The question is which of 12 silicon-doped crystals has a substitution energy of −1.0 eV, to within 0.2 eV. The substitution energy is calculated for one candidate at a time with r2SCAN in the unnamed plane-wave code.

The change in volume per atom of each candidate is known from earlier calculations:

```
candidate  crystal structure                      defect  change in volume (%)
GaB5As6                   Cm  Si-doped, cell of 36 atoms                 −0.68
Zr5Ge3              P6_3/mcm  Si-doped, cell of 32 atoms                 −0.24
Al                       fcc  Si-doped, cell of 36 atoms                 −0.40
Ti2AlN              P6_3/mmc  Si-doped, cell of 32 atoms                 −0.96
Fe6Ge2B                P-62m  Si-doped, cell of 27 atoms                 −1.00
AlGa2AsP2               P3m1  Si-doped, cell of 24 atoms                 −0.15
GaB2Sb2As               P3m1  Si-doped, cell of 24 atoms                  4.03
AlGa4P2N3                R3m  Si-doped, cell of 30 atoms                  4.19
Cu3SbSe4               I-42m  Si-doped, cell of 32 atoms                 −2.56
AlCuPt2               P4/mmm  Si-doped, cell of 32 atoms                 −0.21
TiAlCo2              Heusler  Si-doped, cell of 32 atoms                 −0.53
SrTiO3                I4/mcm  Si-doped, cell of 40 atoms                  5.56
```

Previous results suggest that, for silicon-doped crystals, the substitution energy is mostly higher where the change in volume per atom is larger. Candidates are picked with this in mind.

Starting with Si-doped AlCuPt2: 1.3 eV.

Above target, hence a candidate with a smaller change in volume per atom: Si-doped Fe6Ge2B, with −1.00 %, giving −0.7 eV.

Since that is too high, Si-doped Cu3SbSe4 is run next for its smaller change in volume per atom (−2.56 %). It gives −1.0 eV.

That is the one. Three runs in all.